There are 14 crystals of 5 elements to choose from. The aim is a bulk modulus of 185.9 GPa, within 5.0 GPa. Candidates are calculated one after the other with PBE in VASP 6.6.1. For each candidate, the volume per atom has already been calculated. We collect these values here.

| candidate | structure | volume per atom (Å³) |
|---|---|---|
| Al2Ga2SbAs2P | P2 | 24.4 |
| Al4In2Sb4AsP | P3m1 | 29.3 |
| CsRbNa4B2O6 | Pmm2 | 14.7 |
| Al2Ga2SbAs2P | Amm2 | 24.5 |
| LaYAlGaO6 | R3 | 11.4 |
| BaScAlB2O7 | R3 | 16.5 |
| BaSrTiPbO6 | Pmm2 | 14.7 |
| HfTiSiGeO8 | I-4m2 | 10.9 |
| Al3GaSbAs2P | Cm | 24.4 |
| MgZnSiGeO6 | R3 | 9.7 |
| YScAlInN4 | P2/m | 11.9 |
| Zn2Hg2TeSe2S | R3m | 27.7 |
| AlIn3SbAs2P | Pm | 28.7 |
| BaSrHfTiO6 | Pmmm | 13.6 |

For crystals of 5 elements, earlier results indicate that the volume per atom and the bulk modulus tend to move in opposite directions. This informs which candidate to try. First, BaScAlB2O7 is calculated. Its bulk modulus is 77.2 GPa. Too low. We move to a smaller volume per atom and select HfTiSiGeO8, with 10.9 Å³. There the value is 209.1 GPa. A linear estimate from the last two results points to a volume per atom near 11.9 Å³. The closest candidate left is YScAlInN4, with 11.9 Å³. Its value is 182.6 GPa. This is the crystal we were looking for.